Using VASP 6.6.1 with rev-vdW-DF2, we search for the biaxial strain in the (0001) plane giving MnBi2Te2Se2 (R3m) an in-plane stress of −1.585 GPa, within 0.200 GPa. Runs can only be done at -2, -1, +1 and +2 %.

A first run at −1 % returns −0.773 GPa. Next comes −2 %, chosen because more stretching needs more tensile stress and the value so far is too high. This run gives −1.591 GPa. This lies within the tolerance of the target, so the search ends after two runs. An interpolation between runs gives about −1.99 % for exactly −1.585 GPa.